## Pressure and the density of Al2Ga2Se3S (P3m1)

Target: a density of 4.25 g/cm³ for Al2Ga2Se3S (P3m1), within 0.02 g/cm³. Variable: pressure. Method: PBEsol+D3 in SIESTA 5.4.2. The set of possible settings is fixed. It consists of 0, 1, 2, 3 and 4 GPa.

The first run is at 0 GPa. It gives 4.10 g/cm³. Because pressure raises the density and the current value is too low, the next setting to try is 1 GPa. This yields 4.21 g/cm³. Right direction, too short a step. So 3 GPa is next. Result: 4.39 g/cm³. Between 1 GPa and 3 GPa the value crosses the target. The run at 2 GPa gives 4.31 g/cm³. No setting meets the tolerance. 1 GPa and 2 GPa are neighbouring settings. The target 4.25 g/cm³ lies between their results, but neither result is close enough. The closer one is 1 GPa, with 4.21 g/cm³. A straight line between the two results reaches the target at about 1.4 GPa.